## Li2CN2 (I4/mmm): which biaxial strain in the (001) plane gave the minimum direct gap we were after

We used Quantum ESPRESSO with PBEsol to work out which biaxial strain in the (001) plane gave Li2CN2 (I4/mmm) a minimum direct gap of 3.58 eV, allowing 0.01 eV either way. Only the settings -3, -1.5, 0, +1.5 and +3 % are admissible for the calculations.

Our first try was at 0 %, which came out at 3.65 eV. The value so far was too high. One point could not tell us the direction, so a second run at −1.5 % was needed, and it gave 3.69 eV.

From the last two runs, a linear estimate gave about +2.6 %. We could not run exactly there, so we took +3 % and got 3.58 eV. So we had hit the target within the tolerance and stopped.